We want the mean nearest-neighbour distance of TiB (Pnma) at 2.0987 Å, within 0.0010 Å. Calculations with PBE in Quantum ESPRESSO tell us which biaxial strain in the (100) plane achieves this. Runs are available at 0, +1, +2 and +3 % and at no other setting, so the answer must be one of these.

The first run, at 0 %, gives 2.0816 Å. So far the result is too low. We know that stretching a crystal usually moves its atoms apart. This points us to +2 %, and the run there gives 2.0990 Å. This result meets the target within the tolerance, and the search ends.